**Searching indium-doped crystals for a target substitution energy**

The question here is which of 11 indium-doped crystals has a substitution energy of 7.8 eV, within 0.3 eV, with the substitution energy calculated for one candidate at a time at the PBE level in Quantum ESPRESSO.

For each of the candidates, the distance to the site's neighbours has already been calculated in earlier work, and these values are collected in the table below.

| candidate | crystal structure | defect | mean distance to neighbours (Å) |
|---|---|---|---|
| ZrO2 | P4_2/nmc | In-doped, cell of 24 atoms | 2.1280 |
| ZnBe4Pd | F-43m | In-doped, cell of 24 atoms | 2.6744 |
| HfTaAlC | P-3m1 | In-doped, cell of 32 atoms | 3.0933 |
| Cd2SeS | P3m1 | In-doped, −2.4% biaxial strain in the (0001) plane, cell of 36 atoms | 2.6243 |
| ZnCdHgS3 | P3m1 | In-doped, +2% biaxial strain in the (0001) plane, cell of 24 atoms | 2.5942 |
| GeSnTeS | R3m | In-doped, cell of 28 atoms | 2.8309 |
| Ga2O3 | R-3c | In-doped, cell of 40 atoms | 2.1607 |
| ZrTiPb2O6 | P4mm | In-doped, cell of 40 atoms | 2.3119 |
| HfGeSn2N4 | Cm | In-doped, cell of 32 atoms | 2.1523 |
| KLaTi2O6 | Amm2 | In-doped, cell of 30 atoms | 2.1509 |
| LaAl2Ge2 | P-3m1 | In-doped, cell of 30 atoms | 2.7042 |

The choice of candidates was guided by earlier results for indium-doped crystals, in which a larger distance to the site's neighbours is mostly accompanied by a lower substitution energy.

The first calculation, for In-doped LaAl2Ge2, returns 1.0 eV.

Too low a result leads next to In-doped ZrO2, whose distance to the site's neighbours of 2.1280 Å is smaller, and the calculation gives 7.8 eV.

As this result meets the target within the tolerance, this crystal is the one being looked for, and the search was complete after two runs.